# W4SeS7 (Cm): biaxial strain in the (100) plane required for a target volume per atom

For W4SeS7 (Cm), the biaxial strain in the (100) plane giving a volume per atom of 17.64 Å³ within 0.04 Å³ is located with PET-OMat-S+D3(BJ) calculations in UPET 0.3.1. The accessible settings are limited to -3, -2, -1 and 0 %.

At 0 %, the first run yields 17.93 Å³. -1 % is chosen next because the value is too high and stretching a crystal usually gives it more volume. It gives 17.66 Å³. This is within tolerance of the target, and the search ends.